Finding the strain along [0001] under uniaxial stress at which LaGaO3 (R-3c) reaches a given density

Question: which strain along [0001] under uniaxial stress gives LaGaO3 (R-3c) a density of 7.02 g/cm³, to within 0.01 g/cm³? Runs with UPET 0.3.1 at the PET-OMat-S level settle it. No setting other than -0.75, 0, +0.75 and +1.5 % can be run.

The first run, at +1.5 %, gives 6.93 g/cm³.

Because stretching a crystal usually lowers its density, a result that is too low points to 0 %. That run gives 6.99 g/cm³.

A straight line through the last two runs reaches the target near -0.75 %. The nearest available setting, -0.75 %, gives 7.02 g/cm³.

This lies close enough to the target of 7.02 g/cm³, and the search is complete after three runs.